A screen of crystals that contain zirconium by band gap

The target is a band gap of 1.712 eV, within 0.100 eV. There are 9 crystals that contain zirconium to choose from. Candidates are calculated one by one, using vdW-DF-cx in SIESTA 5.4.2. The structures came from an earlier relaxation. That relaxation used PBE. The mean atomic mass is already available for all candidates. The table gives it.

```
candidate   structure  mean atomic mass (u)
ZrHf3S8         P-4m2                    74
Zr3HfSe8        P-4m2                    90
ZrHfPt6B         P4mm                   161
ZrHfSnO6         P3m1                    54
Ba2SrZr3O9       Amm2                    52
ZrTiPb2O6        Pmm2                    65
CaZrO3         I4/mcm                    36
Zr2TiO6         P-3m1                    36
Zr3Hf5Si8          C2                    87
```

Earlier results cover crystals that contain zirconium. In them, the band gap is mostly smaller where the mean atomic mass is higher. This helps decide which candidate to try. Start with ZrTiPb2O6. The calculation gives 2.498 eV. This lies above the target. A higher mean atomic mass should help. Zr3Hf5Si8 is taken next, with a mean atomic mass of 87 u. The result is 0.000 eV. A straight line through the last two results puts the target at a mean atomic mass of about 72 u. Among the crystals left, ZrHf3S8 comes nearest, at 74 u. It gives 0.636 eV. Consider where the search now stands. Judging by the results and the search rule, the wanted mean atomic mass lies between 65 u and 74 u. Every candidate still untried falls outside this interval. The best result so far is that of ZrTiPb2O6. It reached 2.498 eV. The search therefore closes without a match.